# Finding the pressure that gives Si2C3 (R3m) a chosen mean nearest-neighbour distance

The task is to find the pressure at which the mean nearest-neighbour distance of Si2C3 (R3m) reaches 1.7191 Å, within 0.0010 Å. Calculations with PBEsol in VASP answer it. Only 0, 3, 6, 9 and 12 GPa can be used. Other settings are not available for runs.

At 12 GPa, the first calculation gives 1.7132 Å.
So far the result is too low. Since pressure usually brings the atoms closer together, the search moves to 9 GPa. That run gives 1.7187 Å.
This is within the tolerance. The search ends.